Selection by change in volume per atom among point defects in crystals that contain protactinium

The task is to find which of 8 point defects in crystals that contain protactinium has a change in volume per atom of -0.9 %, within 0.1 %. The change in volume per atom is calculated for one candidate at a time with PBEsol in the unnamed code. The table below lists the distance to the site's neighbours of the candidates, taken from previous calculations.

| candidate | crystal structure | defect | mean distance to neighbours (Å) |
|---|---|---|---|
| PaSO | half-Heusler | P-doped, cell of 24 atoms | 2.60 |
| Pa | fcc | Ta-doped, cell of 27 atoms | 3.19 |
| PaIr3 | P4/mmm | Ni-doped, +2.4% biaxial strain in the (001) plane, cell of 32 atoms | 2.86 |
| PaN | rock salt | Y-doped, cell of 54 atoms | 2.44 |
| PaInRu2 | I4/mmm | 12.5% Sn, −0.8% biaxial strain in the (001) plane | 2.84 |
| PaPt3 | P6_3/mmc | Hf-doped, cell of 24 atoms | 2.88 |
| PaNa3F8 | I4/mmm | Sr-doped, cell of 24 atoms | 2.44 |
| Pa3Sb4 | I-43d | 8.33% Zr | 3.06 |

Earlier results for point defects in crystals that contain protactinium show that those with a larger distance to the site's neighbours mostly have a smaller change in volume per atom. This trend guides the choice of candidates here.

For Y-doped PaN, the first candidate, the calculation gave -0.2 %. The value lies above the target. The next calculation was for P-doped PaSO, which has a larger distance to the site's neighbours (2.60 Å), and the result was 0.4 %. The result for P-doped PaSO moved away from the target, contrary to the rule of thumb. The distance to the site's neighbours is evidently not the sole factor. The search continues. As the value is too high, the search moved to a larger distance to the site's neighbours, choosing PaInRu2 with 12.5% Sn (2.84 Å). The calculation gave 0.6 %. For PaInRu2 with 12.5% Sn, the result moved in the wrong direction. This shows that the distance to the site's neighbours is not all that matters. The search continues with the remaining candidates. As the value is too high, the search moved to a larger distance to the site's neighbours, choosing Pa3Sb4 with 8.33% Zr (3.06 Å). The calculation gave -0.9 %. The result matches the target of -0.9 %, so this is the crystal that was looked for. The search took four runs.